### Solution: choosing the biaxial strain in its plane that gives TiSe2 (single layer) its wanted mean nearest-neighbour distance

The task is to find the biaxial strain in its plane at which TiSe2 (single layer) has a mean nearest-neighbour distance of 2.5647 Å, within 0.0010 Å. The runs use PBE in GPAW. The setting must be one of -2, -1, 0, +1 and +2 %, as no other runs are possible.

To begin, +2 % is tried, giving 2.5794 Å. Next step: +1 %, chosen because the value is too high and stretching a crystal usually moves its atoms apart. This run gives 2.5718 Å. By a linear estimate from the last two runs, the target lies near +0.1 %. The closest setting available, 0 %, gives 2.5650 Å. Here the result meets the target of 2.5647 Å within the tolerance, and the search is finished.